**The biaxial strain in the (100) plane at which ScAl3N4 (Cm) reaches a target volume per atom**

The volume per atom of ScAl3N4 (Cm) is to be brought to 11.68 Å³, within 0.02 Å³, by adjusting the biaxial strain in the (100) plane. Each setting is calculated with PET-OMat-S using UPET. Calculations are available only at the following settings: -1, 0, +1 and +2 %.

The search begins at 0 %, which gives 11.56 Å³. It is known that stretching a crystal usually gives it more volume. With the current value too low, the next run therefore uses +2 % and returns 11.78 Å³. A straight line through the last two runs reaches the target at about +1.1 %. The nearest available setting is +1 %, which gives 11.68 Å³. That is close enough to 11.68 Å³, and no further runs are made. In total three runs were needed.